### Crystals of space group P-3m1: screening for a target density

Among 15 crystals of space group P-3m1, we look for a density of 9.315 g/cm³ within 0.200 g/cm³, running vdW-DF-cx calculations in SIESTA for one candidate at a time.

The following table gives the known mean atomic mass for each candidate.

| candidate | mean atomic mass (u) |
|---|---|
| In8Cu5Au3 | 114.2 |
| AuSn2Sb | 139.0 |
| WMoSe4 | 99.3 |
| In2Co3 | 81.3 |
| Co2NiGe6 | 68.0 |
| Co2NiSi6 | 38.3 |
| Al6Co2Ni | 37.6 |
| SnSeS | 76.6 |
| YBr | 84.4 |
| Al3Cu2 | 41.6 |
| HfSnS4 | 70.9 |
| K2PdC2 | 41.7 |
| Co2NiSn6 | 98.8 |
| MgBe2As2 | 38.4 |
| La2SO2 | 68.4 |

Earlier results for crystals of space group P-3m1 show that those with a higher mean atomic mass mostly have a higher density, and this guides the choice.

We start with WMoSe4, which gives 8.029 g/cm³. The last value lies below the target, so the next candidate needs a higher mean atomic mass. We choose In8Cu5Au3 (114.2 u), which gives 9.418 g/cm³. The result identifies this crystal as the one sought, which completes the search.